**Finding the biaxial strain in the (001) plane that gives Fe2SeO (Cmmm) the maximum atomic spin moment I want**

The question is at which biaxial strain in the (001) plane the maximum atomic spin moment of Fe2SeO (Cmmm) reaches 2.79 μB, within 0.01 μB, and PBEsol calculations in VASP 6.6.1 are used to find it. Keep in mind that the available settings are limited to -1, 0, +1 and +2 %.

The first run, at 0 %, gives 2.76 μB.

The result lies below the target, and a second run at -1 % is needed to see which way the value moves. It comes out at 2.71 μB.

From a straight line through the last two runs, the target should be met at around +0.6 %. The closest setting is +1 %, and it gives 2.81 μB.

The search ends without a match. Between 0 % and +1 %, two adjacent settings, the result passes through 2.79 μB, but neither falls within the tolerance. The nearer of the two is +1 %, giving 2.81 μB, and a linear estimate places the target near +0.6 %.